### GaPt6Pb (P4/mmm) and biaxial strain in the (100) plane: a step-by-step search for a wanted density

In this example we want to find the biaxial strain in the (100) plane at which the density of GaPt6Pb (P4/mmm) comes to 18.65 g/cm³, within 0.01 g/cm³. We answer this with calculations using r2SCAN in VASP. Only 0, +0.5, +1 and +1.5 % are available as settings for the runs, and any answer must be chosen from among them.

The first run is made at +1.5 % and gives a value of 18.48 g/cm³. Since the result so far is too low and since stretching a crystal usually lowers its density, the sensible next step is +0.5 %. Running it gives 18.59 g/cm³. The last two runs define a straight line that crosses the target at around -0.05 %. At 0 %, the closest setting to that, the result is 18.65 g/cm³. That result is close enough to the target, 18.65 g/cm³, and the search ends after three runs.

Before moving on, let us collect the runs we have just described in one table, keeping the order in which they were done.

\begin{tabular}{lr}
\hline
strain (\%) & density (g/cm³) \\
\hline
1.5 & 18.48 \\
0.5 & 18.59 \\
0 & 18.65 \\
\hline
\end{tabular}